# Search for a target effective hole mass among crystals of two elements

The aim is to find, among 10 crystals of two elements, one with an effective hole mass of 0.655 mₑ to within 0.020 mₑ. Candidates are calculated one after another using PBEsol+D3(BJ) in PySCF. The geometries come from an earlier relaxation with PBEsol. For each candidate, the minimum direct gap is known from earlier calculations and is given here.

```
candidate,structure,minimum direct gap (eV)
AlN,wurtzite,4.189
GaP,zinc blende,1.748
KH,rock salt,3.110
GaAs,zinc blende,0.342
GaN,zinc blende,1.641
SiC,zinc blende,4.468
Li2Te,antifluorite,3.015
ZnO,zinc blende,0.480
ZnSe,zinc blende,1.133
ZnS,zinc blende,1.990
```

Guided by earlier results for crystals of two elements, in which a larger minimum direct gap mostly came with a larger effective hole mass, the search picks its candidates accordingly.

1. As a starting point, ZnSe is calculated, giving an effective hole mass of 0.202 mₑ.
2. Because the last result is too low, Li2Te is chosen next for its larger minimum direct gap, 3.015 eV. It yields 0.429 mₑ.
3. Too low a result leads to AlN, a candidate with a larger minimum direct gap (4.189 eV). The calculation gives 0.647 mₑ.

Since its value falls within the tolerance, this crystal is the one sought.